Lattice parameter a of TiIr3 (Cu3Au type) as a function of pressure

We look for the pressure at which TiIr3 (Cu3Au type) has a lattice parameter a of 3.8182 Å. A deviation of up to 0.0010 Å is accepted. Each run is a PBEsol calculation with Quantum ESPRESSO. Runs can be done at 0, 2, 4, 6 and 8 GPa and nowhere else. Any answer has to come from one of these settings.

The search begins at 6 GPa, with a result of 3.8106 Å. So far the result is too low. From physics, pressure usually shortens the lattice parameters. The next setting is chosen on the side this points to. 2 GPa gives 3.8253 Å. A straight line through the last two runs reaches the target at about 3.9 GPa. The nearest available setting is 4 GPa, which gives 3.8178 Å. This value is close enough to the target of 3.8182 Å. The search took three runs.